Using GPAW with r2SCAN+D3(BJ), the minimum direct gap is calculated for one of 12 crystals that contain potassium after another, until one comes within 0.2 eV of 0.9 eV. Before these calculations, all structures had been relaxed with PBEsol. For every candidate, the mean atomic mass is known in advance. Here it is:

```
candidate           mean atomic mass (u)
KAg2PS4 (I-42m)                    51.76
K2GaAgCl6 (Fm-3m)                  46.85
KBa2BrO6 (Fm-3m)                   48.97
K2NaGaCl6 (Fm-3m)                  38.36
K2CdCl2F2 (I4/mmm)                 42.79
K2HgCl2F2 (I4/mmm)                 55.38
KPbIBrCl (Pmmm)                    97.71
KCl (rock salt)                    37.27
K2MgCl2F2 (I4/mmm)                 30.20
KAgCl2 (Cm)                        54.47
KSnAs (P6_3mc)                     77.58
K2GaInCl6 (Fm-3m)                  47.54
```

As a guide, earlier results show that crystals that contain potassium with a higher mean atomic mass mostly have a smaller minimum direct gap.

The first candidate is K2GaInCl6, and its minimum direct gap comes out as 1.7 eV. Too high. Moving to a higher mean atomic mass, the next choice is K2HgCl2F2 (55.38 u), which yields 4.0 eV. The result for K2HgCl2F2 moved away from the target, against the rule of thumb, so the mean atomic mass is not all that counts. The search goes on. To bring the value down, a crystal with a higher mean atomic mass is needed. KSnAs, with a mean atomic mass of 77.58 u, gives 0.8 eV. That matches 0.9 eV within the tolerance, so this crystal is the one sought, found after three runs.